For MgZnPbS3 (Imm2), we want a band gap of 0.61 eV (within 0.01 eV) and ask which pressure gives it. Calculations with PBE in Quantum ESPRESSO were used to find out. The runs were limited to 0, 2, 4 and 6 GPa, so no other settings were available to us.

The run at 0 GPa comes out at 0.70 eV. The value from the first run, at the extreme setting, was too high. With only one direction left to go, we moved on to 2 GPa. This run gave 0.61 eV. This meets the target of 0.61 eV within the tolerance, which ends the search.